This section determines the strain along the line at right angles to a shortest lattice vector under uniaxial stress for which the minimum direct gap of Bi4Te3S3 (single layer) is 1.20 eV within 0.01 eV. All runs use LDA in PySCF. All structures used here had previously been relaxed with PBEsol. Runs are available at 0, +1, +2 and +3 % and at no intermediate or further settings.

The first calculation is done at 0 % and gives 1.24 eV. With the first run at the edge of the range giving too high a value, the search could only move in one direction. +2 % was therefore used next and gave 1.14 eV. The straight line through the two most recent results crosses the target at about +0.8 %. At +1 %, the nearest setting available, the result is 1.20 eV. The result is within the tolerance, which ends the search. In total, three runs were needed.